Tuning the lattice parameter c of Si4Ge2SnC3 (R3m) by pressure

For Si4Ge2SnC3 (R3m), the pressure is varied until the lattice parameter c comes to 43.527 Å within 0.030 Å. Method: WC, program: SIESTA. Calculations can be carried out at 0, 2, 4, 6 and 8 GPa and at no other settings.

The search begins at 4 GPa, which gives 43.807 Å. The value so far is too high. Since pressure usually shortens the lattice parameters, the next setting was taken on the side this indicates: 6 GPa, which gave 43.653 Å. By a straight line through the two latest results, the target lies at about 7.6 GPa. The run at 8 GPa, nearest to it, gives 43.508 Å. This falls within the tolerance, so no further settings were tried.

All runs described above are listed below in the order in which they were carried out.

| pressure (GPa) | c (Å) |
|---|---|
| 4 | 43.807 |
| 6 | 43.653 |
| 8 | 43.508 |